To locate the pressure at which FeCl3 (ReO3 type) attains a maximum atomic spin moment of 3.512 μB within 0.007 μB, we performed PBEsol calculations in GPAW 26.7.0 at several settings. Runs are available at 0, 2, 4, 6 and 8 GPa and at no other setting.

At 0 GPa, the starting point of the search, the result is 3.528 μB.

With the first run placed at the outermost setting and its result above the target, every remaining candidate lies on one side. The next step is 4 GPa, and it gives 3.459 μB.

The target is enclosed by the values at 0 GPa and 4 GPa. A run at the intermediate setting 2 GPa gives 3.493 μB.

The search ends without a setting that satisfies the tolerance. Settings 0 GPa and 2 GPa are neighbours and their results enclose the target of 3.512 μB, yet both miss it by more than allowed. Interpolating linearly between them places the target near 0.9 GPa, while the closest actual result, 3.528 μB, belongs to 0 GPa.